**A search of crystals of four elements for a specified Young's modulus**

The task was to identify which of 15 crystals of four elements has a Young's modulus of 202 GPa within 7 GPa. The Young's modulus was computed successively for individual candidates with MACE-MPA-0+D3(BJ) in MACE 0.3.16. The formation energy of each candidate, known from earlier calculations, is listed in the following table.

\begin{tabular}{lrr}
\hline
candidate & structure & formation energy (eV/atom) \\
\hline
MgCd2Te2Se & Cm & -0.5923 \\
AlGaPN & P3m1 & -0.4940 \\
Cs2BiSbO4 & P1 & -1.6233 \\
Mg4ZrSnO8 & P2/m & -2.7950 \\
Bi4Te3Se2S & Pm & -0.3234 \\
BaSrZr2O6 & Cmcm & -3.4669 \\
AlGaCu2O4 & C2/m & -1.8442 \\
BaHfP2O8 & P-3m1 & -3.0940 \\
LaLuNb2O8 & C2 & -3.3074 \\
Zr2TiSe3S3 & P3m1 & -1.4108 \\
Zn3Cd2HgTe6 & P3m1 & -0.3082 \\
Ba2YbSbO6 & Fm-3m & -2.6585 \\
Ba3Hf2SnO9 & P4/mmm & -3.2382 \\
Al2GaIn9Se12 & P31m & -0.5273 \\
Mo4Te2SeS5 & Cm & -0.7375 \\
\hline
\end{tabular}

The choice of candidates was guided by earlier results for crystals of four elements, in which a higher formation energy mostly goes with a lower Young's modulus.

1. For LaLuNb2O8, the first candidate, the calculation yields 151 GPa.
2. Since the result is too low, BaSrZr2O6, whose formation energy is lower at −3.4669 eV/atom, was calculated next, giving 202 GPa.

This crystal thus satisfies the target of 202 GPa within the tolerance and is the one sought.